Screening films with (010) faces that contain oxygen for a specified electron affinity

Which of 10 films with (010) faces that contain oxygen has an electron affinity of 4.848 eV, within 0.080 eV? The electron affinity is calculated with PBEsol in CP2K 2026.2, one candidate at a time. Geometries come from a prior relaxation with PBE.

The band gap of each candidate, known from earlier calculations, is listed below.

| candidate | crystal structure | film | band gap (eV) |
|---|---|---|---|
| HfGeO4(010) | Cmmm | 10.0 Å | 0.670 |
| ZrTiN2O(010) | Cc | 8.1 Å | 1.711 |
| MgSn2O3(010) | P2_1/m | 6.0 Å | 1.452 |
| SiGeO4(010) | Cc | 8.9 Å | 1.260 |
| AlInO3(010) | Cc | 12.3 Å | 1.983 |
| SnSiO4(010) | Cmmm | 9.8 Å | 1.223 |
| MgWO4(010) | P2/c | 17.3 Å | 3.386 |
| HfSnO4(010) | Cmmm | 6.9 Å | 2.366 |
| SiO2(010) | Cc | 8.8 Å | 1.791 |
| HfTiO4(010) | Pc | 5.0 Å | 3.305 |

The choice is guided by earlier results for films with (010) faces that contain oxygen: a larger band gap usually comes with a smaller electron affinity.

HfGeO4(010) is calculated first and gives 6.412 eV. Too high. Next is a crystal with a larger band gap: AlInO3(010), at 1.983 eV. It gives 4.562 eV. Drawing a straight line through the two most recent results points to a band gap of roughly 1.780 eV. Among the candidates left, SiO2(010) lies closest, at 1.791 eV, and its calculation returned 4.890 eV. The result is within the tolerance. This crystal is the one sought, found after three runs.